One candidate at a time, PET-OMat-S calculations in UPET give the elastic constant C44 of 8 crystals of four elements, with the aim of reaching 62.5 GPa within 3.0 GPa.

The following table lists the mean nearest-neighbour distance of each candidate, taken from earlier calculations.

| candidate | structure | mean nearest-neighbour distance (Å) |
|---|---|---|
| AlB4PN4 | R3m | 1.63 |
| Ni2Cu3AgSn2 | R3m | 2.61 |
| TiCoNiSi6 | P3m1 | 2.34 |
| In2NiSnO6 | P-6m2 | 2.04 |
| KEuNi2As2 | P-3m1 | 2.66 |
| AlIn6Sb5As2 | R3m | 2.74 |
| AlFe2BiO6 | R3 | 2.00 |
| Ti2SnPbO6 | Fm-3m | 2.14 |

Since earlier results for crystals of four elements show that those with a larger mean nearest-neighbour distance mostly have a lower elastic constant C44, the mean nearest-neighbour distance of each candidate offered a guide to where its elastic constant C44 would lie.

Starting with In2NiSnO6, the calculation gives 57.8 GPa.

This is below the target, and AlFe2BiO6 is chosen next for its smaller mean nearest-neighbour distance of 2.00 Å. It yields 63.0 GPa.

This result, 63.0 GPa for AlFe2BiO6, lies within the tolerance, and the search ends after two runs.